### Finding a target minimum direct gap among crystals that contain tin

We look for a crystal with a minimum direct gap of 1.669 eV, allowing 0.090 eV, among 17 crystals that contain tin. One candidate at a time is calculated with PBE in VASP 6.6.1.

Earlier calculations give the volume per atom for every candidate, as listed below.

| candidate | volume per atom (Å³) |
|---|---|
| GeSnO4 (P6_3mc) | 25.18 |
| Sc2SnPbO6 (Pmn2_1) | 12.93 |
| SnC7 (R3) | 7.89 |
| TiSnO4 (Pnc2) | 11.51 |
| Si7Sn (Pmm2) | 22.05 |
| Si10GeSn (Cm) | 21.79 |
| Ti2SnPbO6 (P4mm) | 14.07 |
| Sc4GeSnTe8 (C222) | 30.42 |
| CdSnSeS (R3m) | 24.30 |
| Li2Cu2SnS4 (I-42m) | 20.17 |
| Sn2CO6 (C222) | 16.87 |
| MgSnO2 (Imma) | 17.89 |
| Sr2HfSnO6 (P4/mbm) | 13.83 |
| TiSnO4 (Pmn2_1) | 11.64 |
| CdSn2O5 (Cmcm) | 14.72 |
| SnC3O8 (P3m1) | 17.86 |
| Li2SnTeO6 (R3) | 10.76 |

Within crystals that contain tin, the minimum direct gap has mostly been smaller where the volume per atom is larger, according to earlier results. This rule, limited to crystals that contain tin, steers the choice of candidates.

The first calculation, for Sc4GeSnTe8, gives a minimum direct gap of 0.303 eV.

Because this is too low, we try Li2Cu2SnS4, which has a smaller volume per atom (20.17 Å³), and obtain 0.388 eV.

The value is too low. A smaller volume per atom should help, so Li2SnTeO6 (10.76 Å³) is next. Its result is 1.865 eV.

The last two points, on a straight line, reach the target at a volume per atom near 12.01 Å³. The nearest candidate still untried is TiSnO4 (Pmn2_1) (11.64 Å³), which gives 1.697 eV.

This crystal is the one that was looked for, so the search ends here.